**Memo: share of N replaced by C needed to reach a target volume per atom for TaNbN (P31m)**

Target: a volume per atom of 13.468 Å³ for TaNbN (P31m), within 0.030 Å³. The setting varied is share of N replaced by C, and the volume per atom is calculated with PBEsol using VASP. Only the following settings can be checked: 0, 33.3, 66.7 and 100 %.

First, at 33.3 %: 13.288 Å³.

That is too low, and one run does not show which way to go. A second run at 0 % gives 13.147 Å³.

A straight line through the last two runs reaches the target at about 76 %. The nearest available setting is 66.7 %, which gives 13.484 Å³.

Since this is within tolerance, the search ends after three runs.

The table below gives every run from this memo, in order of execution.

```
share replaced (%)  volume per atom (Å³)
33.3                              13.288
0                                 13.147
66.7                              13.484
```